Search over pressure for a wanted lattice parameter b of NbWO4 (Cmmm)

It was to be found at which pressure the lattice parameter b of NbWO4 (Cmmm) comes to 7.052 Å, within 0.002 Å. For this, calculations were run with PBE in GPAW. Calculations are restricted to the settings 0, 2, 4 and 6 GPa, and no others can be run.

A first run was made at 6 GPa and gave 7.038 Å. Because the result so far was too low and pressure usually shortens the lattice parameters, 2 GPa was chosen next. It gave 7.069 Å. From a straight line through the last two runs, the target is expected at about 4.2 GPa. The closest available setting is 4 GPa, and it gave 7.053 Å. The target is met at 4 GPa, where 7.053 Å was obtained. Three runs were needed in all.